For AlN (zinc blende), the thickness of a film with (110) faces is sought at which the electron affinity comes to 2.944 eV (within 0.020 eV). The runs use PBE+D3 in GPAW 26.7.0. Before these calculations, each structure was relaxed with r2SCAN. The accessible settings are limited to 6.2, 9.3, 12.4 and 15.5 Å.

At 6.2 Å the first run gives 3.148 eV. The value from the first run, taken at an end of the range, is too high. This leaves the settings on one side only, and 12.4 Å comes next, giving 2.848 eV.

The target lies between the results at 6.2 Å and 12.4 Å, so the next run is at 9.3 Å. It gives 2.948 eV. This lies within the tolerance of the target, so no further run is needed. Total: three runs.